Finding the biaxial strain in the (0001) plane that gives CaMg2As2 (P-3m1) a chosen mean nearest-neighbour distance

For CaMg2As2 (P-3m1), which biaxial strain in the (0001) plane gives a mean nearest-neighbour distance of 2.7580 Å? Within 0.0020 Å is close enough. Calculations with PET-MAD-S 1.6 in UPET will tell. Calculations can be run at -0.75, 0, +0.75 and +1.5 %, and at no other setting.

To begin, we take 0 %. This yields 2.7293 Å. The result so far is too low. Physics gives a guide here: stretching a crystal usually moves its atoms apart. Following it, we choose +1.5 % and obtain 2.7590 Å. This is within the tolerance, so the search ends.